The question is which biaxial strain in the (001) plane brings the in-plane stress of NaVO2 (C2/m) to −1.413 GPa, within 0.300 GPa. It is answered by PBEsol calculations carried out with VASP. Runs are available at -1, -0.5, +0.5 and +1 % and at no intermediate or further settings.

A first run at −1 % results in −2.716 GPa. It is known that more stretching needs more tensile stress. With the current value too low, this points to −0.5 % as the next setting. The run gave −1.338 GPa.

This is sufficiently close to the target of −1.413 GPa, so the search ends after two runs. The interpolated setting that gives exactly −1.413 GPa is about −0.527 %.